What we want is the thickness of a film with (0001) faces at which SiO2 (P3_221) has a mean nearest-neighbour distance of 1.597 Å, give or take 0.001 Å. To find it, we run MACE-MPA-0+D3(BJ) calculations in MACE 0.3.16. Our options for the calculation are 5.4, 9.1, 12.7 and 16.3 Å. Any answer has to be one of these.

We start at 12.7 Å and get 1.605 Å.

Since the value is above the target and one run doesn't show the direction, we add a second run at 9.1 Å, which gives 1.597 Å. That is within the tolerance, so we stop.